Which crystal should we pick? The candidates are 12 crystals of space group Imm2. The goal is a band gap of 2.26 eV, within 0.08 eV. We compute the band gap of each candidate separately, with HSE06 in VASP. The structures used here were not relaxed with the same method. They had been relaxed with r2SCAN first.

We already know the mean atomic mass for every candidate. Here it is:

```
candidate,mean atomic mass (u)
Al5As4P,46.56
Hg7SeS6,119.68
AlGa2As2P,57.87
GaInBN3,39.56
Zn2Hg3Te5,137.05
Al5SbAs2P2,46.85
Ga3In2Sb3P2,86.60
Al2InAsP2,50.94
SiSn,73.40
Al3In2As4P,64.12
NaLaTi2O6,35.36
Al3SbAsP,51.43
```

We can use a trend seen in crystals of space group Imm2. Those with a higher mean atomic mass mostly have a smaller band gap. We begin with Al2InAsP2. Its calculated band gap is 1.89 eV. To bring the value up, the next candidate has a lower mean atomic mass: NaLaTi2O6 (35.36 u). The result is 3.46 eV. Draw a straight line through the last two results. It puts the target at a mean atomic mass of about 47.27 u. Of the candidates left, Al5SbAs2P2 comes nearest, at 46.85 u. It gives 1.66 eV. A linear estimate from the last two results points to a mean atomic mass near 43.02 u. The closest remaining candidate is GaInBN3, with 39.56 u. Its result is 2.28 eV. This crystal is the one we were looking for.